Among 9 crystals of space group P2/c, I looked for one with a lattice parameter b of 5.773 Å (within 0.010 Å), calculating candidates one by one with r2SCAN+rVV10 in the unnamed plane-wave code.

Below, the candidates are listed with their mean atomic mass, known in advance.

```
candidate,mean atomic mass (u)
HfCl4,64
SnSiO3,39
MgWO4,45
NbNiO4,36
MnWO4,50
TaGaO4,52
LaTaO4,64
ZnMoO4,38
TaInO4,60
```

As a guide, earlier results for crystals of space group P2/c suggest that a higher mean atomic mass usually goes with a larger lattice parameter b, and candidates are chosen on that basis.

The first candidate is MnWO4, with a calculated lattice parameter b of 5.723 Å. That is too low, so the next candidate should have a higher mean atomic mass: TaGaO4, at 52 u. It gave 5.558 Å. This result for TaGaO4 runs against the expected trend, so the mean atomic mass cannot be relied on entirely. Since the result is below the target, I chose a crystal with a higher mean atomic mass, namely TaInO4 (60 u), which gave 5.778 Å. This crystal is accordingly the one that was being looked for, and no further candidates need to be examined.